Which of 11 crystals of space group Cm has a minimum direct gap of 0.680 eV, within 0.100 eV? We calculate the minimum direct gap with WC in SIESTA, one candidate at a time.

The following table gives the known mean atomic mass for every candidate.

```
candidate    mean atomic mass (u)
Si5Ge6Sn                    57.91
Ga4N3F3                     37.79
Nb2O5                       37.97
Zn4Hg4Se3S5                 91.32
V2O5                        25.98
Sc2AlGaO6                   28.26
Zn4HgSe2S3                  71.62
ScAl2InO6                   30.97
AlGa2Sb3                    88.62
Ta2O5                       63.13
MgCd2HgTe4                 120.01
```

Earlier results show that, for crystals of space group Cm, the minimum direct gap is mostly smaller where the mean atomic mass is higher. This is the rule we use to pick candidates. We begin with Ta2O5, which gives 3.110 eV. The value lies above the target, so we turn to MgCd2HgTe4, whose mean atomic mass of 120.01 u is higher. It comes out at 0.757 eV. This is the crystal we were looking for.